## The in-plane stress of Cd4Te3Se (P-43m) as a function of biaxial strain in the (001) plane

Calculations with PET-MAD-S 1.6, performed in UPET, are used to determine the biaxial strain in the (001) plane at which the in-plane stress of Cd4Te3Se (P-43m) equals -0.3 GPa to within 0.1 GPa. Within this study, a crystal can be evaluated at -1.6, -0.8, +0.8 and +1.6 % only.

The search begins at +1.6 %, where the result is 0.6 GPa. The result up to this point is too high. Given that more stretching needs more tensile stress, the setting -0.8 % is examined next. It gives -0.3 GPa. The target of -0.3 GPa is thereby met within the tolerance, and the search stops here.